A search of crystals of space group Imm2 for a prescribed estimated Vickers hardness

The question considered here is which of 13 crystals of space group Imm2 has an estimated Vickers hardness of 6.65 GPa, within 0.30 GPa. The estimated Vickers hardness is calculated for one candidate at a time with SevenNet-l3i5 in SevenNet 0.13.0. Previous calculations have established the volume per atom of all candidates. The values are collected in the table that follows.

| candidate | volume per atom (Å³) |
|---|---|
| Al5AsP4 | 21.271 |
| SiGe9 | 23.375 |
| Ge7Sn3 | 26.946 |
| Si2Ge3Sn | 24.011 |
| AlB2As3 | 16.149 |
| In8Sb6AsP | 34.405 |
| AlB2P3 | 13.811 |
| AlGa2In2Sb5 | 32.418 |
| Al5Sb2As2P | 25.610 |
| Ga4InAs5 | 24.903 |
| AlB2N3 | 7.373 |
| Si3GeC2 | 13.653 |
| SiGe | 21.969 |

Within crystals of space group Imm2, earlier calculations show that a lower estimated Vickers hardness mostly accompanies a larger volume per atom. Candidates are chosen with this in mind.

1. The first calculation concerns Al5Sb2As2P, and the result is 4.03 GPa.
2. A smaller volume per atom is called for, as the last value was too low. For SiGe, with a volume per atom of 21.969 Å³, the calculation gives 5.83 GPa.
3. Drawing a straight line through the last two points, one expects the target at a volume per atom of roughly 20.310 Å³. Al5AsP4, with 21.271 Å³, lies nearest to this and yields 5.97 GPa.
4. Since the value is too low, AlB2As3 is calculated next, its volume per atom (16.149 Å³) being smaller. The result is 6.60 GPa.

Its value lies within the tolerance, and this crystal is accordingly the one that was sought. The search required four runs.